Question: at which biaxial strain in the (001) plane does ZnCd2SeS2 (I-4m2) reach a mean nearest-neighbour distance of 2.462 Å, to within 0.001 Å? The answer comes from PBEsol calculations run in VASP 6.6.1. Runs exist for -1, -0.5, 0, +0.5 and +1 % and for no other settings.

A first calculation at 0 % comes out at 2.456 Å. So far the result is too low. We know that stretching a crystal usually moves its atoms apart, so the search moves to +0.5 %. That run gives 2.459 Å. The last two points, joined by a straight line, hit the target at about +1.00 %. At +1 %, the nearest setting on offer, the result is 2.462 Å. That is within the tolerance, so the search stops here.